# Finding the share of Fe replaced by Co that gives FeMoB (P-62m) a target density of states near the Fermi level

Which share of Fe replaced by Co brings the density of states near the Fermi level of FeMoB (P-62m) to 0.715 states/eV per atom, give or take 0.010 states/eV per atom? The answer comes from PBEsol calculations in GPAW. The data set covers 0, 33.3, 66.7 and 100 % and no intermediate settings.

Starting at 66.7 % gives a value of 0.754 states/eV per atom.

This is too high, and one run does not show which way to go, so a second run follows at 100 %. It gives 0.835 states/eV per atom.

Since the result moved in the wrong direction, 33.3 %, on the other side, is tried next and gives 0.712 states/eV per atom.

With the target of 0.715 states/eV per atom met within the tolerance, the search ends.